Which of these 15 crystals that contain caesium has an elastic constant C11 of 35.1 GPa, to within 5.0 GPa? We find out by calculating candidates one after another with PET-OMat-S in UPET.

From earlier calculations, the candidates have the following values of formation energy:

| candidate | structure | formation energy (eV/atom) |
|---|---|---|
| CsLu2AsC | P4mm | -0.402 |
| CsRbICl | P4mm | -1.842 |
| Cs3As2I9 | P-3m1 | -0.947 |
| CsRbCa2Cl6 | P4/mmm | -2.436 |
| CsFeNiAs2 | I-4m2 | -0.350 |
| Cs2InAuI6 | P4/mmm | -0.931 |
| CsBe4P3 | P4/mmm | -0.391 |
| CsLaCl4 | R-3m | -2.469 |
| CsMg4P3 | P4/mmm | -0.671 |
| CsVCuN2 | P-4m2 | -0.233 |
| CsNaSnN2 | P-4m2 | 0.307 |
| Cs5Sr2Bi3 | I4/mmm | -0.513 |
| Cs2SnPCl | P-6m2 | -0.838 |
| CsHgCl3 | cubic perovskite | -1.336 |
| Cs2MgPbBr6 | P4/mmm | -1.573 |

The choice is guided by earlier results for crystals that contain caesium, where a higher formation energy usually came with a higher elastic constant C11.

1. For the first candidate, CsBe4P3, the elastic constant C11 is 141.7 GPa.
2. Above target, so on to CsRbCa2Cl6, where the formation energy is lower (-2.436 eV/atom). It gives 51.8 GPa.
3. That is too high, so we move to a crystal with a lower formation energy: CsLaCl4, at -2.469 eV/atom. It gives 34.3 GPa.

That matches the target of 35.1 GPa, and the search ends with this crystal.